**Identifying a crystal with a prescribed volume per atom among crystals that contain oxygen**

Among 15 crystals that contain oxygen, one with a volume per atom of 17.27 Å³ within 0.30 Å³ is sought. Candidates are calculated one after the other with SevenNet-0+D3(BJ) using SevenNet. The following table lists the known mean atomic mass of each candidate.

\begin{tabular}{lrr}
\hline
candidate & structure & mean atomic mass (u) \\
\hline
CaTi2PbO6 & Pmm2 & 43.9 \\
NaNbO3 & R3c & 32.8 \\
NaCO2 & P2\_1/c & 16.7 \\
ZrGeO4 & Pmn2\_1 & 38.0 \\
KBrO3 & R3m & 33.4 \\
Ta2VSbO10 & Pm & 49.6 \\
BeO & zinc blende & 12.5 \\
PbTiO3 & P4mm & 60.6 \\
Cs2CdS2O6 & R-3m & 48.9 \\
ZrTiO4 & Pmma & 33.8 \\
In2CdO4 & spinel & 58.0 \\
LaScAl2O6 & I-42m & 33.4 \\
BaSrHf2O6 & P4/mmm & 67.8 \\
AlGaO3 & R-3 & 28.9 \\
Ag2SO4 & Fddd & 44.5 \\
\hline
\end{tabular}

The choice of candidates draws on earlier results for crystals that contain oxygen, which indicate that a higher mean atomic mass mostly goes together with a larger volume per atom.

The calculation for NaCO2, taken first, gives 11.81 Å³.

The result is below the target, which points to a crystal with a higher mean atomic mass. For Cs2CdS2O6, with a mean atomic mass of 48.9 u, the value obtained is 17.34 Å³.

The deviation from the target lies within the tolerance. This crystal is accordingly the one sought, found after two runs.